Question: which of 10 crystals that contain lanthanum has a density of 3.57 g/cm³, within 0.10 g/cm³? The density is calculated for one candidate at a time, with WC in SIESTA 5.4.2. Already available for all candidates is the mean atomic mass:

\begin{tabular}{lrr}
\hline
candidate & structure & mean atomic mass (u) \\
\hline
La4Pb3 & I-43d & 168.18 \\
LaYO3 & P3m1 & 55.16 \\
La4Y2O9 & C2/m & 58.50 \\
LaYN2 & C2/m & 63.96 \\
Ca2LaPC & P4mm & 52.41 \\
CsLaSn2S6 & P4/mmm & 70.16 \\
Li2La & cubic Laves & 50.93 \\
La2O3 & P-3m1 & 65.16 \\
KLaZr2O6 & Amm2 & 45.64 \\
RbLaO2 & R-3m & 64.09 \\
\hline
\end{tabular}

For crystals that contain lanthanum, earlier results link a higher mean atomic mass with a higher density in most cases. Candidates are picked with this in mind. The first calculation, for La4Y2O9, gives 6.38 g/cm³. To bring the value down, Li2La is chosen (mean atomic mass 50.93 u, lower). Result: 3.35 g/cm³. By a straight-line estimate the target lies at a mean atomic mass of about 51.48 u. Next is Ca2LaPC (52.41 u), the closest left: 3.54 g/cm³. Match found. The search ends with this crystal.